Exercise: choosing from crystals with the zinc-blende structure by density

The exercise asked which of 8 crystals with the zinc-blende structure had a density of 3.297 g/cm³, within 0.200 g/cm³. The density was calculated with HSE06 in VASP 6.6.1, one candidate at a time. Before any runs were made, the mean atomic mass of every candidate was available, and the table listed it.

```
candidate  mean atomic mass (u)
HgSe                     139.78
RbBr                      82.69
BN                        12.41
GaSb                      95.74
GaF                       44.36
HgS                      116.33
HgTe                     164.09
CsBr                     106.41
```

The choice was guided by earlier results for crystals with the zinc-blende structure: among them, a higher mean atomic mass mostly came with a higher density. For the first candidate, GaSb, the calculation gave 5.554 g/cm³. The last value exceeded the target, so GaF, with its lower mean atomic mass of 44.36 u, was calculated next, giving 3.217 g/cm³. The value was close enough to 3.297 g/cm³, and the search stopped with this crystal.